The target is a volume per atom of 17.84 Å³ for Zr4In2BO (P-3m1), within 0.05 Å³, and the setting to be found is the pressure. All runs use PBEsol in the unnamed code. Only the settings 0, 2, 4, 6 and 8 GPa can be used for the calculations.

The first run, at 0 GPa, gives 18.16 Å³. With the result too high, the choice of the next setting follows from the fact that pressure lowers the volume per atom. Running 4 GPa gives 17.58 Å³.

From the last two runs, a linear estimate places the target near 2.2 GPa. The run at 2 GPa, the nearest available setting, gives 17.85 Å³. This is within the tolerance, so the search ends here after three runs.

The runs discussed so far are summarized below, in the sequence in which they were performed.

| pressure (GPa) | volume per atom (Å³) |
|---|---|
| 0 | 18.16 |
| 4 | 17.58 |
| 2 | 17.85 |